### A search over the biaxial strain in the (0001) plane for a target density in YCo5 (P6/mmm)

The aim is a density of 8.04 g/cm³ for YCo5 (P6/mmm), within 0.01 g/cm³, by changing the biaxial strain in the (0001) plane. Each setting was calculated with PBEsol, using VASP. Keep in mind that we can only run the calculations at 0, +0.75, +1.5 and +2.25 %, so the answer has to be one of those settings.

I started at +1.5 %, which gives 7.97 g/cm³. The current result is too low, and stretching a crystal usually lowers its density. Putting those two together, the next setting to try was 0 %. It gave 8.10 g/cm³. Drawing a straight line through the last two results puts the target at roughly +0.69 %. The closest setting I could use is +0.75 %, and it gives 8.04 g/cm³. This result is within the tolerance, which ends the search.